### Finding the biaxial strain in its plane that gives WTeSe (single layer) a set effective hole mass

We calculate the effective hole mass of WTeSe (single layer) with PBEsol in GPAW at several values of the biaxial strain in its plane until it equals 0.49 mₑ within 0.01 mₑ. The calculations can be run at -2, -1, 0, +1 and +2 % and at no other setting.

The first run, at 0 %, gives 0.54 mₑ. Too high, so a probe at +1 % follows and gives 0.51 mₑ. A straight line through the last two runs reaches the target near +1.7 %. The nearest available setting, +2 %, gives 0.49 mₑ. The target of 0.49 mₑ is met within the tolerance, and the search stops here.